## Longitudinal speed of sound of crystals of two elements: search for a target value

The search looks among 11 crystals of two elements for one with a longitudinal speed of sound of 2.76 km/s, within 0.08 km/s. Candidates are calculated one by one with PBE+D3(BJ) in VASP.

The table lists the mean nearest-neighbour distance of each candidate from earlier calculations.

| candidate | structure | mean nearest-neighbour distance (Å) |
|---|---|---|
| CsH | CsCl type | 3.2815 |
| SeS5 | P1 | 2.1021 |
| ZnSe | zinc blende | 2.4517 |
| CsI | CsCl type | 3.9538 |
| La3Sn | Cu3Au type | 3.5089 |
| CdSe | P3_221 | 2.6385 |
| ZrTe2 | Pa-3 | 2.9027 |
| CsBr | CsCl type | 3.7305 |
| CsCl | CsCl type | 3.5801 |
| CdSe | NiAs type | 2.8435 |
| ZnO | wurtzite | 1.9884 |

The choice among crystals of two elements is guided by earlier results. Within crystals of two elements, a larger mean nearest-neighbour distance mostly comes with a lower longitudinal speed of sound.

1. First, CsI is calculated: 2.21 km/s.
2. The result falls short of the target. La3Sn, whose mean nearest-neighbour distance is smaller at 3.5089 Å, follows and gives 3.39 km/s.
3. A straight line through the last two results puts the target at a mean nearest-neighbour distance of about 3.7464 Å. CsBr comes nearest among those left, at 3.7305 Å, and gives 2.44 km/s.
4. Linear estimation places the target at a mean nearest-neighbour distance near 3.6559 Å. Among the candidates left, CsCl lies nearest, at 3.5801 Å, and its result is 2.77 km/s.

This is the crystal that was looked for, and the search ends.